# Finding the strain along [100] under uniaxial stress that gives ScInN2 (P4/mmm) the wanted volume per atom

The goal is a volume per atom of 11.88 Å³ for ScInN2 (P4/mmm), with a tolerance of 0.01 Å³, and the setting we vary is the strain along [100] under uniaxial stress. Each run is a PBEsol calculation in Quantum ESPRESSO 7.5. We can only run the calculation at a fixed set of settings, namely -1.5, -1, -0.5 and 0 %.

Starting at -1 %, the result is 11.81 Å³. The value so far is too low. We know that stretching a crystal usually gives it more volume, so the next setting should lie on the side that corrects this. That points to -0.5 %, which gives 11.85 Å³. Using a straight line through the two latest runs, we'd expect the target at about -0.12 %. We run the nearest setting, 0 %, and get 11.88 Å³. This result is within the tolerance, which ends the search.